Strain along [100] under uniaxial stress as a control on the volume per atom of SrHfAl2O6 (Imm2)

The task: find the strain along [100] under uniaxial stress at which SrHfAl2O6 (Imm2) has a volume per atom of 10.453 Å³, within 0.020 Å³. We calculate with PBE in GPAW 26.7.0. We restrict the search to -4.5, -3, -1.5 and 0 %, since these are the only settings at which a run is possible.

At -4.5 %, our first run yields 10.405 Å³. So far the result is too low. We know that stretching a crystal usually gives it more volume. This points us to -3 %, and the run there gives 10.491 Å³. The target, 10.453 Å³, lies between the results for -4.5 % and -3 %, but neither is within the tolerance. The closest is -3 %, with 10.491 Å³. A straight line between the two results reaches the target at about -3.7 %.